# Target minimum optical phonon frequency of MgAl2O4 (spinel): determination of the strain along [001] under uniaxial stress

At which strain along [001] under uniaxial stress does the minimum optical phonon frequency of MgAl2O4 (spinel) reach 245.11 cm⁻¹, within 0.50 cm⁻¹? Calculations with PBEsol in VASP answer this. The accessible settings are limited to -3, -2, -1 and 0 %.

The first run, at 0 %, gives 254.29 cm⁻¹. With the first run at an extreme setting giving too high a value, the search can continue on one side only. It continues with -2 %, which gives 248.01 cm⁻¹. A linear estimate from the last two runs puts the target near -2.9 %. The closest setting available is -3 %, which gives 244.90 cm⁻¹. This meets the target within the tolerance, and no further runs are needed.